Biaxial strain in the (001) plane and the in-plane stress of InP (zinc blende)

Target: an in-plane stress of 0.5 GPa (within 0.1 GPa) for InP (zinc blende). The biaxial strain in the (001) plane is varied and each setting is calculated with CHGNet 0.3.0 in the chgnet package. The answer is limited to the computed settings, which are -3, -1.5, +1.5 and +3 %.

The search begins at +3 % with a result of 0.8 GPa. The last result is too high. As more stretching needs more tensile stress, the next candidate is −1.5 %, whose run gives −0.5 GPa. A linear estimate through the last two points gives about +2.0 %, so the next run is at +1.5 %. It yields 0.5 GPa. This satisfies the tolerance. No more settings are tried.